### Finding the pressure that gives YNbCS (R3m) a chosen mean nearest-neighbour distance

The task was to set the pressure so that YNbCS (R3m) had a mean nearest-neighbour distance of 2.383 Å, within 0.001 Å. Calculations with PET-MAD-S 1.6 in UPET answered it. The answer had to come from runs at 0, 1.5, 3 and 6 GPa. Those were the only settings allowed.

At 0 GPa, the first run gave 2.398 Å.

Pressure usually brings the atoms closer together. The value so far was too high, so this fixed the side to search. We ran 1.5 GPa and obtained 2.390 Å.

From the last two runs, a straight line gave about 2.8 GPa. We took 3 GPa, the closest available. It gave 2.383 Å.

The target was 2.383 Å, and this result fell within the tolerance. The search ended.